# Searching among crystals of space group P-6m2 for a wanted transverse speed of sound

There are 11 crystals of space group P-6m2 to choose from. The target is a transverse speed of sound of 2.952 km/s, with a tolerance of 0.090 km/s. The candidates are calculated one after another with PET-OMAD-S in UPET.

We begin with known values. The following table gives the volume per atom of each candidate from earlier calculations.

\begin{tabular}{lr}
\hline
candidate & volume per atom (Å³) \\
\hline
In2Ag3Au3 & 17.8 \\
ScTi7 & 17.4 \\
ZrTiGe2 & 18.4 \\
ZrTiSi2 & 17.5 \\
KIn6Cu4 & 20.2 \\
Ta2VN3 & 10.0 \\
Cu3AuSn4 & 19.3 \\
LiHfGa & 16.4 \\
ZrTiC2 & 11.3 \\
Zr3MoN4 & 11.2 \\
NbIr6Mo & 14.4 \\
\hline
\end{tabular}

The choice of candidate follows earlier results. For crystals of space group P-6m2, the transverse speed of sound mostly falls as the volume per atom rises.

I started with In2Ag3Au3. The calculation gives 1.349 km/s.

This result is too low. So the next candidate should have a smaller volume per atom. I chose ZrTiC2, with a volume per atom of 11.3 Å³. It gives 5.044 km/s.

I drew a straight line through the last two results. It meets the target at a volume per atom of roughly 15.0 Å³. NbIr6Mo is nearest to this, with 14.4 Å³, and gives 3.038 km/s.

The result lies within the tolerance. This crystal is the answer, found after three runs.